A wanted effective electron mass among crystals of space group R-3m: search notes

Question: which of the 15 crystals of space group R-3m has an effective electron mass of 0.448 mₑ, within 0.010 mₑ? I calculate the effective electron mass with PBEsol in VASP 6.6.1, one candidate at a time. From earlier calculations I already have the minimum direct gap of each candidate:

```
candidate   minimum direct gap (eV)
BaSrF4                          6.8
GeSnO4                          2.0
Mg2ScGa3O8                      3.3
CsYSe2                          2.4
Mg2ZnCdO4                       1.8
Mg2ZnCdSe4                      0.7
Ca3Ta2O8                        4.1
AlCuS2                          2.0
Mg2ZnCdS4                       1.5
LiPt2S3                         0.8
Ba2NCl                          0.9
KLaSe2                          2.5
K2Na3F5                         6.0
Ga3InCd2O8                      1.4
NaInS2                          2.0
```

In earlier results for crystals of space group R-3m, minimum direct gaps and effective electron masses mostly rise together, a larger minimum direct gap with a larger effective electron mass. That guides which candidate I try.

First candidate: BaSrF4. Its effective electron mass comes out as 0.494 mₑ. Too high. I switch to a smaller minimum direct gap, choosing K2Na3F5 at 6.0 eV: 0.546 mₑ. Against the rule of thumb, K2Na3F5 takes me further from the target. The minimum direct gap alone does not decide it, and I go on. Since the value is too high, I pick Ca3Ta2O8, whose minimum direct gap is smaller at 4.1 eV. Result: 0.447 mₑ. This crystal meets the target of 0.448 mₑ, and the search is over.